Minimum direct gap of BaTiO3 (Amm2) as a function of shear strain between [010] and [001]

Here the minimum direct gap of BaTiO3 (Amm2) should come out at 2.286 eV, within 0.004 eV. The unknown is the shear strain between [010] and [001]. We search for it with PBEsol runs in VASP. Only a fixed set of settings is allowed: 0, +1.5, +3 and +4.5 %.

Run one, at 0 %, returns 2.372 eV. The first setting was the outermost one available. Its value was too high. So the remaining choices all lie on one side. We try +1.5 % next and obtain 2.339 eV. On a straight line through the last two results, the target lies at about +3.9 %. At +4.5 %, the nearest available setting, we get 2.275 eV. The results at +1.5 % and +4.5 % bracket the target. We try +3 %, which lies between them, and get 2.284 eV. The target is met, so the search finishes. If the runs are interpolated, exactly 2.286 eV falls at about +2.95 %.